Crystals of space group P6_3/mmc with a prescribed density

Among 13 crystals of space group P6_3/mmc, we look for one with a density of 3.60 g/cm³, to within 0.20 g/cm³. Candidates are calculated one after another with WC in SIESTA.

The table below gives the known mean atomic mass of each candidate.

```
candidate  mean atomic mass (u)
C                          12.0
Al                         27.0
InSn2N                     91.6
Ti3Al                      42.6
Zn2AlInO5                  39.2
ScHfSi                     83.8
MoP                        63.5
MoN                        55.0
NaNbSe2                    68.5
RbTlTe2                   136.3
MoAs                       85.4
Ti4AlN3                    32.6
Na2MgSn                    47.2
```

For crystals of space group P6_3/mmc, earlier results indicate that the density is mostly higher where the mean atomic mass is higher. The choice of candidates follows this trend.

1. The search begins with Ti3Al, which gives 4.37 g/cm³.
2. Since the value exceeds the target, we move to a lower mean atomic mass and take Ti4AlN3, whose mean atomic mass is 32.6 u. The result is 4.84 g/cm³.
3. Against expectation, Ti4AlN3 moved the result away from the target. The mean atomic mass alone does not determine the outcome. The search goes on. To lower the result, C is taken next, with a lower mean atomic mass of 12.0 u. It gives 3.46 g/cm³.

This is the crystal that was looked for. The search took three runs.